## Adjusting share of Te replaced by S to reach a chosen maximum zone-centre vibration frequency in ZnTe (zinc blende)

Goal: a maximum zone-centre vibration frequency of 167 cm⁻¹ (tolerance 7 cm⁻¹) for ZnTe (zinc blende), by adjusting the share of Te replaced by S. Method: PBE in VASP 6.6.1. Only the settings 0, 25, 50, 75 and 100 % are open to me for calculations.

Starting point: 75 %, result 275 cm⁻¹. With the value too high and only one run done, I chose 25 % as a probe. It gave 241 cm⁻¹. That moved toward the target but fell short. Going further, to 0 %, gave 168 cm⁻¹. The result lies within the tolerance of the target, so no further runs are needed.